This part looks for a crystal among 11 crystals of space group C2 whose formation energy is −1.473 eV/atom, with a tolerance of 0.040 eV/atom. Candidates are calculated one after the other with PET-OMat-S+D3(BJ), using UPET.

The table below lists the volume per atom of each candidate, taken from earlier calculations.

\begin{tabular}{lr}
\hline
candidate & volume per atom (Å³) \\
\hline
AlGa3Bi2Sb2 & 30.51 \\
Li3AlGa2S6 & 18.56 \\
Cd6TeS5 & 26.60 \\
ScInN2 & 11.99 \\
Mg3Zn2CdHg2Te8 & 32.40 \\
Y2Sc2AlGaN6 & 11.66 \\
Zn6TeS5 & 20.75 \\
Hg6TeS5 & 27.33 \\
Al3Ga2InSb6 & 29.91 \\
Hg5Te3Se2 & 32.81 \\
Mg2Cd2HgSe5 & 27.65 \\
\hline
\end{tabular}

For crystals of space group C2, previous calculations suggest that a larger volume per atom usually goes together with a higher formation energy. The search made use of this trend.

1. The search starts with Hg6TeS5, which gives −0.166 eV/atom.
2. This is too high, so the next candidate has a smaller volume per atom: Y2Sc2AlGaN6, with 11.66 Å³. It gives −1.472 eV/atom.

With this value inside the tolerance, this crystal is the one that was looked for.